BiSbTe2Se (P2_1/m): volume per atom against biaxial strain in the (010) plane

Target: a volume per atom of 31.0 Å³ for BiSbTe2Se (P2_1/m), within 0.1 Å³. The biaxial strain in the (010) plane is varied in PBE+D3(BJ) runs with the unnamed plane-wave code. The only available settings are 0, +0.8, +1.6 and +2.4 %.

The first run, at +2.4 %, gives 32.1 Å³.

Stretching a crystal usually gives it more volume. With the current value too high, the next setting is +0.8 %, which yields 31.3 Å³.

Drawing a straight line through the last two results puts the target near +0.20 %. The closest available setting is 0 %, which gives 31.0 Å³.

The result is within tolerance, which ends the search after three runs.